# Finding the share of As replaced by Sb that gives Ga2In2As3P (Pmm2) the wanted lattice parameter a

For Ga2In2As3P (Pmm2), we search for the share of As replaced by Sb that gives a lattice parameter a of 4.18 Å within 0.01 Å, calculating each setting with PBE in SIESTA. Keep in mind that calculations are available only at 0, 16.7, 50, 83.3 and 100 %, so the answer has to be one of these settings.

At 16.7 %, the first calculation yields 4.23 Å. Since the result lies above the target and a single run shows no trend, we add a run at 50 %. It gives 4.30 Å. We moved away from the target, so the next run is at 0 %, in the opposite direction. It gives 4.18 Å. That is within the tolerance, which ends the search after three runs.